Our task is to find, among 10 crystals that contain lithium, a crystal whose maximum zone-centre phonon frequency without LO shift equals 869.20 cm⁻¹ within 20.00 cm⁻¹. Calculations with MACE-MPA-0 in MACE are carried out for one candidate at a time. The volume per atom of each candidate is known from earlier calculations and is listed in the following table.

```
candidate   structure  volume per atom (Å³)
Li4In2CoAu        R3m                16.317
LiLaHfTiO6      F-43m                12.717
Li3N         P6_3/mmc                 8.562
LiGaS2           P3m1                20.702
Li3GaO3           R32                14.278
KLiTaNbO6          R3                13.191
Li2CuSb       Heusler                16.003
LiInAg2       Heusler                18.284
LiNi3Cu3Ge       Amm2                11.701
LiInS2            R3m                21.012
```

Among crystals that contain lithium, a larger volume per atom has mostly gone together with a lower maximum zone-centre phonon frequency without LO shift in earlier results. We use this tendency to choose among the candidates.

1. We begin with LiGaS2, for which the calculation gives 439.73 cm⁻¹.
2. The result falls short of the target. We therefore turn to LiLaHfTiO6, whose volume per atom is smaller at 12.717 Å³, and obtain 870.61 cm⁻¹.

This meets the requirement, and the search is complete after two runs.